Our task is to find the biaxial strain in the (001) plane for which the strain normal to the plane of Si5Sn2Pb (Cmm2) comes to -1.928 %, allowing a deviation of 0.200 %. The calculations are done with PET-OMat-S in UPET. The calculations can only be run at the following settings: -2, -1, +1 and +2 %.

A first run at -2 % returns 1.976 %. The result so far is too high. Since a crystal that is stretched in a plane usually gets thinner across it, the next setting should lie on the side that corrects this, so we ran -1 %, which gave 0.947 %. From a linear estimate based on the last two runs, about +1.8 % should reach the target. The closest setting available is +2 %, giving -2.047 %. That is close enough to the target of -1.928 %, and no further runs were needed. In total the search took three runs.